### FeCoPt (Imm2): finding the right pressure for a target lattice parameter b

Here's the question. At what pressure does the lattice parameter b of FeCoPt (Imm2) reach 3.5541 Å, within 0.0020 Å? We answer it with PBEsol calculations in VASP. The choices are 0, 2, 4 and 6 GPa. Those are the only settings we can run.

First run: 0 GPa. Result: 3.5677 Å.

Right now we are too high. Here is the physics: pressure usually shortens the lattice parameters. That points to 4 GPa. The result is 3.5499 Å.

The target is caught between 0 GPa and 4 GPa. We go to 2 GPa, between the two, and get 3.5600 Å.

We cannot meet the target of 3.5541 Å with any setting. The two neighbours 2 GPa and 4 GPa bracket it. Each one misses. The closer one is 4 GPa, at 3.5499 Å. Straight-line interpolation gives about 3.2 GPa.